Among 9 crystals that contain carbon, we look for a density of 11.5 g/cm³, within 0.3 g/cm³. The density of each candidate is calculated in turn, with rev-vdW-DF2 in CP2K.

The table below lists the mean atomic mass of each candidate, which is already known.

```
candidate      structure  mean atomic mass (u)
Sc3GaC             Pm-3m                  43.3
ZrHf4C5             Immm                  86.5
Ta2Nb3WC3N3         P31m                  75.2
TaSi3C4               Pm                  39.2
Si6GeSn2C3            Cm                  42.9
SiGe3C4             P3m1                  36.8
Ta2Nb2WMoC3N3         Cm                  75.5
SiSnC2              Pmm2                  42.7
Si4Ge3Pb2C3         P3m1                  65.1
```

The search is guided by a trend seen in earlier results for crystals that contain carbon, where a higher mean atomic mass mostly goes with a higher density.

1. We begin with Si4Ge3Pb2C3, which gives 5.9 g/cm³.
2. That is too low, so we turn to a crystal with a higher mean atomic mass: ZrHf4C5, with 86.5 u. It gives 11.5 g/cm³.

This result agrees with 11.5 g/cm³ within the tolerance, and the search ends with this crystal after two runs.